Among 13 crystals that contain nitrogen, I looked for one with an elastic constant C44 of 43.3 GPa, within 5.0 GPa. I calculated the elastic constant C44 with MACE-MPA-0 in MACE, one candidate at a time. Here are the candidates with their formation energy, as found in earlier calculations:

\begin{tabular}{lrr}
\hline
candidate & structure & formation energy (eV/atom) \\
\hline
ZrHfTi2N4 & P4/mmm & -1.7292 \\
Hf4CrN5 & I4/m & -1.5268 \\
TiMnN & I-4m2 & -0.8200 \\
Ga5AsP2N2 & I-4m2 & -0.2272 \\
Hf2Ti2C3N & R-3m & -1.1221 \\
AlIn3As3N & P3m1 & -0.1127 \\
HfNb3C2N2 & P-6m2 & -0.9083 \\
Zr4CN3 & Pm-3m & -1.5829 \\
Nb4VN5 & I4/mmm & -0.9384 \\
ScTaNO & P-6m2 & -2.1065 \\
MgGeBiN & P3m1 & -0.1254 \\
TiNb2N3 & P-6m2 & -1.2091 \\
AlWN2 & P3m1 & -0.6903 \\
\hline
\end{tabular}

For crystals that contain nitrogen, the earlier data suggest a pattern: the formation energy and the elastic constant C44 mostly move in opposite directions. So when I needed a lower elastic constant C44, I looked at candidates with a higher formation energy.

The first candidate was Hf2Ti2C3N. Its elastic constant C44 came out as 185.4 GPa. That is too high, so I moved to a crystal with a higher formation energy: AlIn3As3N, at -0.1127 eV/atom. It gave 22.4 GPa. A straight line through the last two results puts the target at a formation energy of about -0.2421 eV/atom. Of the candidates left, Ga5AsP2N2 comes nearest with -0.2272 eV/atom, and it gave 42.3 GPa. Since this result is within the tolerance, I stopped here. This is the crystal the search was for.